Which of the crystals that contain tin meets a target mean nearest-neighbour distance

Among 14 crystals that contain tin, one with a mean nearest-neighbour distance of 2.261 Å, within 0.030 Å, is sought. Each candidate gets a separate PBE calculation in VASP 6.6.1. The candidates and their known mean atomic masses:

```
candidate	mean atomic mass (u)
Sr2HfSnO6 (I4/m)	57
Sr2RuSnO6 (Fm-3m)	49
Al3Pd4Sn (R3)	78
SrTiSnPbS6 (F-43m)	65
Sr2RuSnO6 (I4/m)	49
Ti3Sn3S2O2 (C2)	60
PrAuSn (P6_3/mmc)	152
Cu5PdSn2 (Pmm2)	83
HfGeSn2O8 (Cmm2)	51
Pt6SiSn2 (P-6)	160
BeSnAs2 (R3m)	69
MnSnAs2O8 (C2/m)	38
BaSnS3 (P6_3/mmc)	70
Zn3Pt3SnSb (Pmm2)	128
```

The choice draws on earlier results for crystals that contain tin: there, a higher mean atomic mass usually comes with a larger mean nearest-neighbour distance.

The search starts with BeSnAs2, which gives 2.410 Å. Since the result lies above the target, HfGeSn2O8 comes next, with a lower mean atomic mass of 51 u. Its value is 2.000 Å. A linear estimate gives a mean atomic mass of about 62 u for the target. Among those left, Ti3Sn3S2O2 with 60 u is closest, and its value is 2.260 Å. With this result, the crystal sought is found after three runs.